Which thickness of a film with (110) faces gives InN (zinc blende) the band gap we want?

Using HSE06 in VASP 6.6.1, I look for the thickness of a film with (110) faces at which the band gap of InN (zinc blende) equals 1.09 eV, within 0.04 eV. I took crystal structures that had already been relaxed with PBE. You can choose among 3.6, 5.4, 7.1 and 8.9 Å, since these are the settings at which runs can be done.

At 3.6 Å, the first result is 1.98 eV.

Because the first setting was already the last one available in its direction, a value that is too high leaves me with one side to search. I pick 7.1 Å and obtain 1.31 eV.

That step was in the right direction, though too small. At 8.9 Å, further along, I get 1.11 eV.

That is within the tolerance, which ends the search.

All runs from this section appear in the table below, in the same order as I made them.

| thickness (Å) | band gap (eV) |
|---|---|
| 3.6 | 1.98 |
| 7.1 | 1.31 |
| 8.9 | 1.11 |